### Dependence of the mean nearest-neighbour distance of Zn2PbBi (Pm) on strain along [001] under uniaxial stress

This section determines the strain along [001] under uniaxial stress at which the mean nearest-neighbour distance of Zn2PbBi (Pm) equals 2.834 Å to within 0.002 Å, using PBE calculations in GPAW. Calculations can be carried out only at -1.6, -0.8, 0, +0.8 and +1.6 %.

The first run, at -0.8 %, gives 2.816 Å.

The current value is too low. It is known that stretching a crystal usually moves its atoms apart. The search therefore moves to +0.8 %, which yields 2.835 Å.

Since this is within the tolerance, the search terminates here, having required two runs.